**The ionisation energy of films with (11-20) faces that contain arsenic: a targeted screening**

The task is to find, among 10 films with (11-20) faces that contain arsenic, a crystal with an ionisation energy of 5.19 eV to within 0.06 eV. Each candidate is calculated in turn with r2SCAN in the unnamed plane-wave code.

The mean nearest-neighbour distance of each candidate is known from earlier calculations and is listed in the following table.

```json
[
  {"candidate": "GaInAs2(11-20)", "crystal structure": "P3m1", "film": "10.3 Å", "mean nearest-neighbour distance (Å)": 2.4880},
  {"candidate": "GaIn2As3(11-20)", "crystal structure": "P3m1", "film": "10.7 Å", "mean nearest-neighbour distance (Å)": 2.5330},
  {"candidate": "AlGa4As5(11-20)", "crystal structure": "R3m", "film": "6.0 Å", "mean nearest-neighbour distance (Å)": 2.4380},
  {"candidate": "Sr2Au2AsP(11-20)", "crystal structure": "P-6m2", "film": "11.0 Å", "mean nearest-neighbour distance (Å)": 2.6967},
  {"candidate": "CuSiAsS(11-20)", "crystal structure": "R3m", "film": "7.5 Å", "mean nearest-neighbour distance (Å)": 2.2119},
  {"candidate": "Ga3InSb2As2(11-20)", "crystal structure": "P3m1", "film": "8.6 Å", "mean nearest-neighbour distance (Å)": 2.5180},
  {"candidate": "Ga2SbAs(11-20)", "crystal structure": "P3m1", "film": "8.4 Å", "mean nearest-neighbour distance (Å)": 2.4790},
  {"candidate": "MgBe2As2(11-20)", "crystal structure": "P-3m1", "film": "3.8 Å", "mean nearest-neighbour distance (Å)": 2.2894},
  {"candidate": "ZnSnSbAs(11-20)", "crystal structure": "R3m", "film": "10.6 Å", "mean nearest-neighbour distance (Å)": 2.5608},
  {"candidate": "KHgAs(11-20)", "crystal structure": "P6_3/mmc", "film": "4.5 Å", "mean nearest-neighbour distance (Å)": 2.7493}
]
```

Earlier results for films with (11-20) faces that contain arsenic show that those with a larger mean nearest-neighbour distance mostly have a lower ionisation energy, and this guided the choice of candidates.

We begin with MgBe2As2(11-20), which gives 5.54 eV. With the result too high, the search moves to Ga2SbAs(11-20), whose mean nearest-neighbour distance of 2.4790 Å is larger, and obtains 5.16 eV. After two runs, Ga2SbAs(11-20) gives 5.16 eV, which meets the target of 5.19 eV.